Using PBEsol in VASP 6.6.1, we calculate the band gap of 8 crystals that contain scandium one by one until a value of 0.531 eV, within 0.100 eV, is found.

Earlier calculations provide the mean nearest-neighbour distance for every candidate. These values are collected below.

```
candidate,mean nearest-neighbour distance (Å)
LiScNbBiO6 (Pm),1.97
Sc2GaIn3Cu6O12 (P-31m),1.90
LaScAlN3 (P3m1),2.25
ScPO4 (Cmmm),1.76
Sc2AlGa3PN5 (P3),1.99
Sc3AlGa4As8 (Pm),2.48
ScInSiSnO7 (P1),1.83
ScVMnCo (P4mm),2.50
```

In crystals that contain scandium, as earlier results show, those with a larger mean nearest-neighbour distance mostly have a smaller band gap. The search is directed accordingly.

The first candidate is ScInSiSnO7, with a band gap of 2.825 eV. With the result above the target, we continue with Sc3AlGa4As8, whose mean nearest-neighbour distance is larger at 2.48 Å. It gives 0.734 eV. Since the result is too high, the next candidate should have a larger mean nearest-neighbour distance. We choose ScVMnCo, with 2.50 Å, and obtain 0.000 eV. For the wanted crystal, the guiding rule and the computed results point to a mean nearest-neighbour distance in the range from 2.48 Å to 2.50 Å. None of the candidates not yet tried lies within that range, and so the search stops after the three runs. The nearest value we obtained was 0.734 eV, for Sc3AlGa4As8.